Calculations in Quantum ESPRESSO 7.5 with PBEsol are used here. They should find the biaxial strain in the (001) plane at which TiC (rock salt) reaches an in-plane stress of 6.5 GPa, within 0.9 GPa. For this search, the available settings are -1.6, -0.8, +0.8 and +1.6 %. Values in between cannot be calculated.

At +1.6 %, the first run gives 9.1 GPa. Our value is too high. Because more stretching needs more tensile stress, the search moves toward +0.8 %. That run gives 4.7 GPa. At this point the search stops. Neither +0.8 % nor +1.6 % is within the tolerance, although 6.5 GPa lies between their results. The two are neighbours. Closest is +0.8 %, with 4.7 GPa. Interpolating linearly gives about +1.13 % for the target.